Our goal was a density of states near the Fermi level of 0.433 states/eV per atom, within 0.008 states/eV per atom, for Ba2TaIrO6 (P4/mmm). The question was which biaxial strain in the (001) plane gave this, and we found out by calculation with LDA in Quantum ESPRESSO. All structures had been relaxed with r2SCAN before we ran the calculations described here. We could only run calculations at 0, +1.5, +3 and +4.5 %, so we limited the search to these settings.

At 0 %, the first calculation gave 0.286 states/eV per atom. We had started at one end of the range, and the result there was already too low. Because no setting lay further out on that side, the search could only continue in the other direction. The next run used +3 % and returned 0.384 states/eV per atom.

Using a linear estimate from the last two runs, we expected the target at about +4.5 %. The run at +4.5 %, the nearest available setting, gave 0.437 states/eV per atom. This was within the tolerance, so the search stopped here.

Here are all of the runs from this walkthrough, listed in the order they were made.

| strain (%) | DOS within 0.2 eV of the Fermi level (states/eV per atom) |
|---|---|
| 0 | 0.286 |
| 3 | 0.384 |
| 4.5 | 0.437 |